Sought is the one among 16 crystals of space group I-42m that contain oxygen whose volume per atom equals 9.1 Å³ within 0.2 Å³. Each candidate is calculated in turn with MACE-MPA-0 using MACE 0.3.16. The following table lists the known mean atomic mass of every candidate.

| candidate | mean atomic mass (u) |
|---|---|
| LaTi2FeO6 | 38.6 |
| SrCaSn2O6 | 46.1 |
| SrNb2PbO6 | 57.7 |
| Be3HgO4 | 36.5 |
| LiHf2SbO6 | 58.2 |
| KTi2BiO6 | 44.0 |
| Ba6SiSnO10 | 62.8 |
| KYSn2O6 | 46.1 |
| LaGa2FeO6 | 43.0 |
| KPb2BiO6 | 75.8 |
| Ta3GeO8 | 62.0 |
| BaCaRu2O6 | 47.6 |
| LaLuSc2O6 | 50.0 |
| Zn2AgBO4 | 39.2 |
| SrZr2PbO6 | 57.3 |
| ZrGe3O8 | 36.4 |

In earlier results for crystals of space group I-42m that contain oxygen, those with a higher mean atomic mass were mostly the ones with a larger volume per atom. This is used to pick the next candidate.

1. First comes KPb2BiO6, whose volume per atom comes out as 15.3 Å³.
2. Too high. Moving to a lower mean atomic mass, the next choice is LaGa2FeO6 (43.0 u), which yields 11.3 Å³.
3. This is too high, so a crystal with a lower mean atomic mass comes next: Be3HgO4, whose mean atomic mass is 36.5 u. It gives 9.2 Å³.

That is close enough to 9.1 Å³, so the search stops after three runs.